At which biaxial strain in the (0001) plane does the volume per atom of WMoSe4 (P-6m2) reach 19.6 Å³ within 0.1 Å³? Determined by calculations with LDA in GPAW. Only the settings -1.6, -0.8, 0, +0.8 and +1.6 % are available for runs.

Starting at 0 %, the result is 19.4 Å³.

+1.6 % comes next, because the value is too low and stretching a crystal usually gives it more volume. It yields 19.9 Å³.

A straight line through the last two runs reaches the target at about +0.64 %. The nearest available setting, +0.8 %, gives 19.6 Å³.

The search is complete after three runs, as this result lies within tolerance.

The runs described above, in order:

```
strain (%)  volume per atom (Å³)
0                           19.4
1.6                         19.9
0.8                         19.6
```